Goal: the strain along [1-100] under uniaxial stress at which CdS (wurtzite) has a volume per atom of 25.370 Å³, within 0.010 Å³. Calculations with r2SCAN in the unnamed code. The settings are limited to -2.25, -1.5, -0.75 and 0 %.

The first setting, 0 %, gives 25.399 Å³.

The result so far is too high, and stretching a crystal usually gives it more volume. -1.5 % is therefore next and gives 25.293 Å³.

A straight line through the last two results points to about -0.41 %. -0.75 % is the nearest setting and gives 25.346 Å³.

-0.75 % and 0 % are neighbouring settings, and the target of 25.370 Å³ falls between their results, yet neither result is within tolerance. The search ends without a match. The closest result is 25.346 Å³, for -0.75 %. Linear interpolation puts the target at about -0.41 %.